### LaTa2AlO8 (C2): finding the biaxial strain in the (100) plane that gives the wanted effective electron mass

I wanted the biaxial strain in the (100) plane at which LaTa2AlO8 (C2) has an effective electron mass of 0.99 mₑ, to within 0.01 mₑ. To find it, I ran PBE in CP2K 2026.2. The only settings available for runs are -1, 0, +1 and +2 %.

At 0 % the result is 0.90 mₑ. Too low so far. With only one point the direction is unclear, so the second run is at −1 %, giving 0.84 mₑ. Moving that way made it worse, so I went to the other side, to +2 %, and got 1.09 mₑ. A straight line through the last two runs reaches the target at about +0.8 %. The nearest setting available is +1 %, which gives 0.99 mₑ. The target of 0.99 mₑ is met within the tolerance, and the search stops.